**Biaxial strain in its plane as a means of adjusting the mean nearest-neighbour distance of WTe2 (single layer)**

The question was at which biaxial strain in its plane the mean nearest-neighbour distance of WTe2 (single layer) comes to 2.763 Å, within 0.001 Å. We answered it with PBEsol calculations in CP2K. Runs can be performed at -1.6, -0.8, 0, +0.8 and +1.6 %, and at no other setting.

The starting point was 0 %, which gave 2.759 Å.
So far the result is too low. It is known that stretching a crystal usually moves its atoms apart. The search therefore moves to +1.6 %. There the value is 2.766 Å.
From the last two runs, a linear estimate puts the target at about +0.91 %. The run at the nearest setting, +0.8 %, yielded 2.763 Å.
This meets the tolerance. In total, the search required three runs.

The runs described in this section are listed below in the order of execution.

```
strain (%)  mean nearest-neighbour distance (Å)
0                                         2.759
1.6                                       2.766
0.8                                       2.763
```